We search 10 crystals that contain indium for a Young's modulus of 74.77 GPa, allowing a deviation of 5.00 GPa. The calculations, one candidate at a time, use PET-OMAD-S in UPET.

Before starting, we gather the mean nearest-neighbour distance of each candidate from earlier calculations in the following table.

```
candidate,structure,mean nearest-neighbour distance (Å)
LiZn2InSe4,I-42m,2.47
AlIn2As3,P3m1,2.54
Al4GaInAs4P2,Pmm2,2.41
InB2N3,P3m1,1.62
AlIn4As3P2,Cm,2.51
AlIn2BiP2,P3m1,2.52
Ga4InAs2P3,Cm,2.39
Y3Sc2InAs6,P3m1,2.79
GaInSb2,R3m,2.70
In2O3,R-3c,2.13
```

Among crystals that contain indium, earlier results show that the Young's modulus is mostly lower when the mean nearest-neighbour distance is larger, which gives us a sensible order in which to test the candidates. We begin the search with GaInSb2, obtaining a Young's modulus of 58.54 GPa. Since we are below the target, the next candidate should have a smaller mean nearest-neighbour distance. We choose AlIn2As3, whose mean nearest-neighbour distance is 2.54 Å, and get 70.57 GPa. With this result the search is over, because this crystal is the one being sought.